The question is this. Which of 11 crystals that contain antimony has a Young's modulus of 66.3 GPa, within 2.0 GPa? The Young's modulus is calculated for one candidate at a time, with PET-OMAD-S in UPET. Each candidate's volume per atom is available from earlier calculations. These values appear in the table that follows.

| candidate | structure | volume per atom (Å³) |
|---|---|---|
| Al3Ga3SbAs3P2 | Cm | 22.742 |
| Ga4SbP3 | P-43m | 22.006 |
| GaB2SbAs2 | I-4m2 | 17.830 |
| Ga3InBi2SbP | Cm | 29.036 |
| In4SbAs3 | P3m1 | 29.798 |
| Ga3InSb3N | R3m | 24.459 |
| Li3SbO4 | Pmn2_1 | 11.412 |
| In4Sb3P | P-43m | 32.059 |
| BaAgSb | P6_3/mmc | 30.454 |
| InB3Sb4 | R3m | 21.216 |
| AlInBSb3 | Imm2 | 26.573 |

We draw on earlier results for crystals that contain antimony. In these, a larger volume per atom usually comes with a lower Young's modulus. The search is guided accordingly. First, GaB2SbAs2 is calculated. Its Young's modulus is 148.0 GPa. The value is too high. A larger volume per atom is called for, so BaAgSb comes next (30.454 Å³). The result is 65.3 GPa. This crystal meets the requirement, and the search ends.